Goal: find the pressure that brings the mean nearest-neighbour distance of HfTi4N5 (Immm) to 2.1117 Å, give or take 0.0020 Å. Method: SevenNet-l3i5, code: SevenNet. Runs are possible only at 0, 4, 8, 12 and 16 GPa.

At 0 GPa the result is 2.1367 Å.
The current result is too high. It helps to recall that pressure usually brings the atoms closer together. Following that, we moved to 4 GPa, with a result of 2.1261 Å.
Drawing a straight line through the last two points puts the target near 9.4 GPa. So we go to 8 GPa, which gives 2.1162 Å.
The last step went the right way but not far enough, so we go further, to 16 GPa. It gives 2.0982 Å.
The target lies between the results at 8 GPa and 16 GPa, so the next run is at 12 GPa, between the two. It gives 2.1069 Å.
Between the neighbouring settings 8 GPa and 12 GPa the result passes through 2.1117 Å, but neither run lands within the tolerance. The nearest is 8 GPa with 2.1162 Å. A straight line between the two results puts the crossing at about 9.9 GPa. No setting is found.